I wanted the strain along [001] under uniaxial stress at which SrRuO3 (Pnma) has a volume per atom of 11.811 Å³, to within 0.004 Å³. To find it, I ran PBEsol in VASP 6.6.1. Runs are possible at -3, -2, -1 and 0 % and at no other settings.

I started at 0 %, which gives 11.863 Å³. The result so far is too high. Since stretching a crystal usually gives it more volume, I moved to -2 %, which gives 11.809 Å³. This lies within the tolerance, which ends the search after two runs.